The aim is the strain along [100] under uniaxial stress that brings the band gap of Al5InSb6 (C222) to 0.941 eV, within 0.010 eV. Calculations with PBEsol in VASP answer this. Calculations are available only at 0, +1.2, +2.4 and +3.6 %.

The calculation at 0 % comes first and gives 1.041 eV. With the first run at an end of the range and its value too high, the remaining candidates all lie on one side. +1.2 % comes next and yields 1.022 eV. Continuing in the same direction to +2.4 % gives 0.976 eV, as the last step was not large enough. From a straight line through the last two results, the target lies at about +3.3 %. We run at +3.6 %, the nearest setting available, and obtain 0.921 eV. Between the neighbouring settings +2.4 % and +3.6 % the result passes the target of 0.941 eV, yet neither run is within tolerance. The nearest result is 0.921 eV, from +3.6 %. Interpolating linearly gives about +3.2 % for the target.